Target: a density of 5.650 g/cm³ for Ge4TeSe3 (Pm), within 0.020 g/cm³. The biaxial strain in the (001) plane is varied, and each run is calculated with r2SCAN+rVV10 in VASP. Calculations are available only at -3.6, -2.4, -1.2 and 0 %.

Starting at 0 %, the result is 5.450 g/cm³. As the value is too low and stretching a crystal usually lowers its density, the next run uses -1.2 %. The result is 5.541 g/cm³. The last two runs, joined by a straight line, point to about -2.6 %. The nearest setting, -2.4 %, gives 5.650 g/cm³. This is within tolerance of the target, 5.650 g/cm³, and the search ends after three runs.